Finding the share of Ga replaced by Al that gives GaInSe2 (single layer) the wanted band gap

This part looks for the share of Ga replaced by Al that gives GaInSe2 (single layer) a band gap of 1.370 eV, within 0.020 eV. All runs use PBE in VASP 6.6.1. The workflow supports runs at 0, 33.3, 66.7 and 100 % and at no other settings.

At 66.7 %, the first run gives 1.653 eV.

The result is too high, and with just one run the direction is unclear. We therefore try 100 %, which gives 1.726 eV.

That moved away from the target. The next run is at 33.3 %, on the other side, and gives 1.504 eV.

The last step went the right way but not far enough, so we go further, to 0 %. That gives 1.379 eV.

With that, the result is within the tolerance and the search is done.